Our goal here is a mean nearest-neighbour distance of 1.724 Å for BN (P6_3/mmc), within 0.020 Å. We vary the share of N replaced by P and calculate each setting with r2SCAN+rVV10 in VASP. Here the calculations cover 0, 33.3, 66.7, 83.3 and 100 % and no other settings.

Running first at 0 %, we get 1.445 Å. Starting at an end of the range, we get a value that is too low. That leaves one direction to search in. 66.7 % comes next and gives 1.590 Å. Good direction, too short a step. We go further, to 83.3 %, and get 1.718 Å. That falls inside the tolerance around the target, and we are done after three runs.